Tuning the mean nearest-neighbour distance of ZnHgS2 (P3m1) by strain along [11-20] under uniaxial stress

The aim is the strain along [11-20] under uniaxial stress at which ZnHgS2 (P3m1) has a mean nearest-neighbour distance of 2.4072 Å, within 0.0004 Å. Runs with PET-OMat-S+D3(BJ) in UPET 0.3.1 are used to find it. The available settings are limited to -2, -1, 0, +1 and +2 %.

Starting at 0 % gives a value of 2.4056 Å. It is known that stretching a crystal usually moves its atoms apart. The value so far being too low, +1 % was chosen next and gave 2.4073 Å.

The target of 2.4072 Å is met within the tolerance, and the search is complete. By interpolation, the value of exactly 2.4072 Å corresponds to about +0.94 %.